For GaAs (zinc blende), the aim is a volume per atom of 23.860 Å³ within 0.010 Å³. The strain along [110] under uniaxial stress is varied, and each setting is calculated with SevenNet-0 in SevenNet. Only the settings -0.8, 0, +0.8 and +1.6 % were available for the runs.

The initial setting is 0 %, and it gives 23.780 Å³.

With the value too low, the choice of the next setting follows from the fact that stretching a crystal usually gives it more volume. Accordingly, +0.8 % is tried next, and it yields 23.857 Å³.

This lies within the tolerance, which completes the search.